# Finding the biaxial strain in its plane at which Ge2AsP (single layer) reaches a wanted film height

Here I determine the biaxial strain in its plane at which Ge2AsP (single layer) reaches a film height of 4.983 Å, within 0.009 Å, by calculation with PBE in GPAW 26.7.0. For the calculations, I am limited to 0, +1.5, +3 and +4.5 %.

At 0 % I obtain 5.039 Å. Starting from the extreme setting gave a value that is too high, so I move inward to +3 %. The result is 4.921 Å. A straight line through the last two runs reaches the target at about +1.4 %. The nearest available setting is +1.5 %, which gives 4.978 Å. I am now within the tolerance of the target and stop after three runs.